The aim is to find, among 15 crystals of three elements, a crystal whose effective hole mass is 0.66 mₑ to within 0.05 mₑ. Candidates were calculated one after another using PBEsol in Quantum ESPRESSO 7.5.

The table below gives, for each candidate, the band gap obtained in earlier calculations.

```
candidate                  band gap (eV)
TiZnO3 (R-3)                         3.1
Al2SbAs (P-4m2)                      0.6
HfSO (P2_13)                         2.8
MgB2H8 (P4_2nm)                      5.1
GaBiO3 (Cm)                          2.0
KSnP (P6_3mc)                        0.9
NbRhGe (half-Heusler)                0.6
Mg3Hg2S5 (I-4m2)                     1.0
Ca4SeS3 (Pm-3m)                      2.1
La2TeS2 (I4/mmm)                     1.1
CsBaH3 (cubic perovskite)            1.9
SrAg2S2 (P-3m1)                      0.7
Rb4ICl3 (Pm-3m)                      4.3
LiSbSe2 (P3m1)                       0.4
ZnBeTe2 (P3m1)                       1.6
```

Within crystals of three elements, the band gap and the effective hole mass have mostly risen together in earlier results, those with a larger band gap having a larger effective hole mass. The next candidate is chosen accordingly.

1. Starting with GaBiO3, the result is 0.83 mₑ.
2. As the result exceeds the target, the search moves to a smaller band gap. The next candidate, ZnBeTe2 (1.6 eV), yields 0.30 mₑ.
3. The last two results define a straight line. It reaches the target at a band gap of about 1.9 eV. Among those left, CsBaH3 is closest, at 1.9 eV, and gives 0.67 mₑ.

This crystal meets the target within the tolerance and is the one sought.